At which biaxial strain in the (110) plane does the density of BaSrHfTiO6 (F-43m) reach 6.39 g/cm³, within 0.02 g/cm³? I answer this with PET-OMat-S calculations in UPET. My calculations cover 0, +1.2, +2.4 and +3.6 % and nothing else.

At 0 %, the first result is 6.70 g/cm³. The value so far is too high. Since stretching a crystal usually lowers its density, I moved to +2.4 %, which gave 6.49 g/cm³.

A linear estimate from the last two runs puts the target near +3.5 %, so I run at +3.6 %, the closest available setting. It gives 6.38 g/cm³. The target is met at +3.6 %, with 6.38 g/cm³, after three runs.